The task was to identify which of 11 crystals that contain lanthanum has a maximum zone-centre phonon frequency without LO shift of 571.3 cm⁻¹ within 20.0 cm⁻¹. The maximum zone-centre phonon frequency without LO shift was computed successively for individual candidates with MACE-MPA-0 in MACE.

For each candidate, the volume per atom is already available from earlier calculations and is given in the table below.

```
candidate     structure  volume per atom (Å³)
La2LuAlO6        P4/mmm                  13.1
LaAs          rock salt                  29.8
KLaWO4             I4mm                  14.9
La2CuAgAs4        P-4m2                  21.9
La2YAl3O9        P4/mmm                  10.8
LaSc3O6              R3                  13.0
LaScAl2O6          Imm2                  10.5
La4MnFe3Si4       P-4m2                  19.8
LaTiSe2N     I2_12_12_1                  20.1
La2YScO6         P4/mmm                  14.9
LiLaHf3PbO9        P3m1                  14.3
```

For crystals that contain lanthanum, earlier results indicate that the maximum zone-centre phonon frequency without LO shift is mostly lower where the volume per atom is larger. The search made use of this relation. The first candidate, La2LuAlO6, gives a maximum zone-centre phonon frequency without LO shift of 764.5 cm⁻¹. Since the result is too high, La4MnFe3Si4, whose volume per atom is larger at 19.8 Å³, was calculated next, giving 339.1 cm⁻¹. As the result falls short of the target, we turned to a crystal with a smaller volume per atom, namely LiLaHf3PbO9 (14.3 Å³), which yields 795.4 cm⁻¹. As the result exceeds the target, we turned to a crystal with a larger volume per atom, namely KLaWO4 (14.9 Å³), which yields 581.5 cm⁻¹. This crystal thus satisfies the target of 571.3 cm⁻¹ within the tolerance and is the one sought.